# Matching a wanted maximum zone-centre phonon frequency without LO shift among crystals that contain tungsten

The task: find, among 9 crystals that contain tungsten, a crystal whose maximum zone-centre phonon frequency without LO shift comes within 5 cm⁻¹ of 313 cm⁻¹. MACE 0.3.16 computes one candidate after the other with MACE-MPA-0+D3(BJ).

We already know the mean atomic mass for all candidates. Here are the values.

| candidate | structure | mean atomic mass (u) |
|---|---|---|
| NbReWS6 | Cm | 72.8 |
| WMoSe2S2 | Pm | 83.6 |
| W2TeSe2S | Cm | 114.2 |
| WMo2Se6 | Cm | 94.4 |
| WTeSe | P6_3mc | 130.1 |
| W2MoSi6 | C222 | 70.2 |
| W2MoSe2S4 | Cm | 83.3 |
| WMoTeSe3 | P2/m | 107.4 |
| WMoTe2Se2 | P3m1 | 115.5 |

For crystals that contain tungsten, earlier results link the two properties in opposite directions: where the mean atomic mass is higher, the maximum zone-centre phonon frequency without LO shift is mostly lower. That pattern steers the search. We begin with W2MoSi6, which gives 453 cm⁻¹. That is too high, so we pick a crystal with a higher mean atomic mass: WMoTe2Se2, with 115.5 u. It gives 310 cm⁻¹. This is the crystal the search is after, found after two runs.